Determining the biaxial strain in the (0001) plane that yields a target minimum direct gap in WMoTe4 (P-6m2)

The aim is to determine the biaxial strain in the (0001) plane at which the minimum direct gap of WMoTe4 (P-6m2) reaches 0.872 eV to within 0.020 eV. The question is addressed through calculations with r2SCAN in GPAW. The calculations were performed on crystal structures that had first been relaxed with rev-vdW-DF2. Runs were possible at -3, -1.5, 0, +1.5 and +3 % only, and the discussion below is confined to these settings.

As a starting point, the calculation at 0 % gives 0.991 eV.
Because the value is too high and one run does not show which way to move, a second setting, +3 %, is tried. The result there is 0.768 eV.
Drawing a straight line through the two most recent results, the target would be met at approximately +1.6 %. The calculation is therefore made at +1.5 %, the nearest available setting, and gives 0.871 eV.
The deviation from the target is within the tolerance. The search is accordingly complete after three runs.